We have 10 crystals that contain magnesium to choose from. We want one with a minimum direct gap of 1.46 eV, give or take 0.10 eV. Each candidate is calculated in turn with PBEsol in FLEUR MaX-R8.1. Before these calculations, the structures had been relaxed with r2SCAN. The table below gives the known mean atomic mass of each candidate.

| candidate | structure | mean atomic mass (u) |
|---|---|---|
| Mg3ZnS4 | P4/mmm | 33.32 |
| SrMgS2 | P4/mmm | 44.01 |
| Mg3ZnO4 | P4/mmm | 25.29 |
| SrMg2As2 | P-3m1 | 57.21 |
| MgO | wurtzite | 20.15 |
| MgZnO2 | R3m | 30.42 |
| Mg2ZnCdO4 | P3m1 | 36.30 |
| MgO | NiAs type | 20.15 |
| SrMgSe2 | P4/mmm | 67.47 |
| Mg3ZnSe4 | P4/mmm | 56.77 |

We can lean on earlier results for crystals that contain magnesium. In those, crystals with a higher mean atomic mass mostly had a smaller minimum direct gap. The choice follows this trend.

First candidate: Mg3ZnSe4. Its minimum direct gap is 0.70 eV. We are below the target. So we look for a lower mean atomic mass. SrMgS2, at 44.01 u, gives 1.52 eV. This is the crystal we were looking for.